Our question: at what pressure does the density of CsO2 (I4/mmm) reach 4.9 g/cm³, within 0.1 g/cm³? We answer it with PBEsol calculations in VASP. The answer must come from the settings we can actually run. Those are 0, 2, 4 and 6 GPa, and only those.

Run one, at 4 GPa, gives 4.7 g/cm³. So far the value is too low. Since pressure raises the density, the search moves to 6 GPa. That run gives 4.9 g/cm³. This is within the tolerance, and the search ends. In total we made two runs.